Finding the pressure that gives Ba2ZnMoO6 (Fm-3m) the wanted lattice parameter a

The task is to find out at which pressure the lattice parameter a of Ba2ZnMoO6 (Fm-3m) equals 7.8384 Å, within 0.0100 Å, using calculations with PET-MAD-S 1.6+D3(BJ) in UPET. Only the settings 0, 4, 8, 12 and 16 GPa can be used for the runs, so we have to pick from this list.

We start at 0 GPa and get 8.0818 Å. The current result is too high. We can use what we know, namely that pressure usually shortens the lattice parameters, to pick 8 GPa as the next setting. It gives 7.9467 Å. Following a straight line through the last two runs, the target should be at about 14.4 GPa. So we try 16 GPa, the nearest available setting, and get 7.8382 Å. We have hit the target of 7.8384 Å closely enough, so no more runs are needed. In total the search took three runs.